Using PBEsol in GPAW, we calculate the minimum direct gap of 12 crystals that contain selenium one by one until one reaches 1.27 eV, within 0.05 eV.

Values of the formation energy for all candidates, known from earlier calculations, are given here.

| candidate | formation energy (eV/atom) |
|---|---|
| Rb2CaHfSe4 (C2/m) | −1.49 |
| Zn6Cd2TeSeS6 (Pm) | −0.67 |
| ZnCd2Se3 (I-4m2) | −0.59 |
| BaSeO (Cc) | −1.72 |
| Zn3PbSe2S2 (Cmm2) | −0.55 |
| Pt8SeS7 (P1) | −0.42 |
| Zn2Cd2Te3Se (P3m1) | −0.40 |
| Mg2CdWSe6 (Imm2) | −0.41 |
| Ge2SnTe2Se (Cm) | −0.19 |
| LuAgSe2 (P2_12_12_1) | −1.14 |
| CdPbSeS (P3m1) | −0.42 |
| ZrHf2TiSe8 (I-4) | −1.01 |

Within crystals that contain selenium, the minimum direct gap has mostly been smaller where the formation energy is higher, according to earlier results. This rule, limited to crystals that contain selenium, steers the choice of candidates. For ZrHf2TiSe8, the first candidate, the calculated minimum direct gap is 0.21 eV. The value is too low. A lower formation energy should help, so BaSeO (−1.72 eV/atom) is next. Its result is 1.52 eV. A linear estimate through the last two results gives a formation energy of about −1.58 eV/atom. Next is Rb2CaHfSe4, with −1.49 eV/atom, the closest among the remaining candidates. The result is 0.98 eV. The search stops here without a result. Applied to the results so far, the rule used in this search narrows the formation energy of the wanted crystal to the interval from −1.72 eV/atom to −1.49 eV/atom. No untried candidate lies in that interval. The closest computed value is 1.52 eV, which is that of BaSeO.